### Finding the biaxial strain in the (110) plane that gives Cu2ZnSnS4 (I-4) a wanted density

Here we search for the biaxial strain in the (110) plane that gives Cu2ZnSnS4 (I-4) a density of 4.460 g/cm³, within 0.010 g/cm³, using HSE06 in VASP. The choice is limited to 0, +0.8, +1.6 and +2.4 %, the only settings at which runs can be made.

A first run at 0 % gives 4.526 g/cm³.

Because stretching a crystal usually lowers its density, a value that is too high points to +0.8 %. That run gives 4.478 g/cm³.

We need to go further in the same direction. At +1.6 %, the result is 4.430 g/cm³.

No setting hits the target. The neighbours +0.8 % and +1.6 % give results on either side of 4.460 g/cm³, but neither is within the tolerance. The closer one is +0.8 %, with 4.478 g/cm³. A straight line between the two reaches 4.460 g/cm³ at about +1.10 %.